Search of crystals that contain hafnium for a given band gap

Which of 10 crystals that contain hafnium has a band gap of 2.528 eV, within 0.090 eV? Candidates are calculated one by one with optB88-vdW in CP2K. For each candidate, mean nearest-neighbour distance is already known from earlier calculations:

| candidate | mean nearest-neighbour distance (Å) |
|---|---|
| HfTi4N5 (Immm) | 2.133 |
| Hf3SnO8 (Immm) | 2.083 |
| HfSnO4 (Cmmm) | 2.086 |
| Hf2SeS3 (P3m1) | 2.573 |
| HfTiNbN3 (P3m1) | 2.179 |
| Hf2CS (P6_3/mmc) | 2.385 |
| HfTiO4 (R-3m) | 2.105 |
| HfSeS (C2/m) | 2.588 |
| HfNbSiC (R3m) | 2.365 |
| HfWSe4 (Cm) | 2.603 |

The choice follows a trend seen before in crystals that contain hafnium. A larger mean nearest-neighbour distance there mostly means a smaller band gap. First candidate: HfTi4N5. Band gap: 0.000 eV. Result too low. Next candidate Hf3SnO8, mean nearest-neighbour distance 2.083 Å, smaller than before. Result 2.526 eV. Hf3SnO8 meets the target with 2.526 eV, after two runs.